Adjusting biaxial strain in the (11-20) plane to reach a set volume per atom for Si2Ge3Sn3 (P3m1)

Calculations with SevenNet-0 in SevenNet are used to find the biaxial strain in the (11-20) plane at which the volume per atom of Si2Ge3Sn3 (P3m1) equals 27.11 Å³ to within 0.02 Å³. Runs can only be made at the following settings: -1, -0.5, 0, +0.5 and +1 %.

The first run, at 0 %, gives 27.34 Å³.

The result so far is too high, and stretching a crystal usually gives it more volume. On that basis the search continues with -0.5 %, which returns 27.22 Å³.

A straight line through the last two runs reaches the target at about -0.96 %. The nearest available setting, -1 %, gives 27.10 Å³.

That meets the target of 27.11 Å³ within the set tolerance, so no further runs are needed.